# A target band gap among crystals that contain hafnium

The question is which of 13 crystals that contain hafnium reaches a band gap of 1.008 eV, with a tolerance of 0.200 eV. WC calculations in GPAW 26.7.0 test one candidate at a time. Geometries come from a prior relaxation with PBEsol. The known mean atomic masses of the candidates are listed below.

```
candidate	structure	mean atomic mass (u)
HfNbSn2O6	P4/mmm	60.5
Hf3SnS8	I-42m	75.9
Zr2HfTiO8	C2/m	44.7
SrCaHf2O6	P4/mmm	58.1
HfTiSn2O8	C2/m	49.3
HfSi3O8	C2	32.6
HfMnGe	P-62m	102.0
Sr2HfTiO6	I4/m	49.8
Y2HfGeO7	Cm	49.2
HfTiO4	Pmma	48.4
ZrHfCrN3	P3m1	60.6
HfTi3Si4	P2_1/m	54.3
HfTa3WC5	Imm2	96.5
```

The choice rests on earlier results for crystals that contain hafnium, in which a higher mean atomic mass mostly comes with a smaller band gap.

First up is HfMnGe, with a result of 0.000 eV. The value falls short, so the next candidate has a lower mean atomic mass: HfTa3WC5 (96.5 u), giving 0.000 eV. That is too low, so a crystal with a lower mean atomic mass comes next: Hf3SnS8, with 75.9 u. It gives 0.964 eV. It is therefore the crystal that was sought, and no further candidates need checking.